The task is to find, among 10 films with (10-10) faces, one whose surface energy is 0.911 J/m² to within 0.090 J/m². Each candidate is calculated separately with PBEsol in Quantum ESPRESSO 7.5.

The mean nearest-neighbour distance of the candidates, from earlier calculations, is as follows.

```
candidate       crystal structure    film  mean nearest-neighbour distance (Å)
NiRu(10-10)                  R-3m   5.2 Å                                 2.47
CsC8(10-10)                P6/mmm  12.9 Å                                 1.62
La(10-10)                     hcp   9.5 Å                                 3.56
HgTe(10-10)              wurtzite   4.0 Å                                 2.76
MgO(10-10)               P6_3/mmc   9.1 Å                                 1.99
TiN(10-10)              NiAs type  10.1 Å                                 2.06
Sc2GaN3(10-10)              P-3m1   8.1 Å                                 2.02
In2CuAu(10-10)              P-3m1  14.6 Å                                 2.62
NaLaTe2(10-10)               R-3m   6.6 Å                                 3.04
CoPd(10-10)                  R-3m   4.6 Å                                 2.42
```

In films with (10-10) faces, as earlier results show, the surface energy is mostly lower where the mean nearest-neighbour distance is larger. This points to which candidate to take.

1. We begin with TiN(10-10). Its surface energy comes out as 2.498 J/m².
2. This is too high, so the next candidate should have a larger mean nearest-neighbour distance: NaLaTe2(10-10), with 3.04 Å. It gives 0.579 J/m².
3. From a straight line through the two latest results, we expect the target near a mean nearest-neighbour distance of 2.87 Å. The nearest remaining candidate is HgTe(10-10), with 2.76 Å, which gives 0.144 J/m².
4. Contrary to expectation, the result for HgTe(10-10) lies further from the target. The mean nearest-neighbour distance is only a rough guide, and we continue. Since the value is too low, we choose CoPd(10-10), whose mean nearest-neighbour distance is smaller, at 2.42 Å. Its result is 2.032 J/m².
5. The linear estimate from the last two results is a mean nearest-neighbour distance of about 2.62 Å. Of the crystals left, In2CuAu(10-10), at 2.62 Å, is nearest, and it gives 0.826 J/m².

This is the crystal we were looking for, so the search ends here.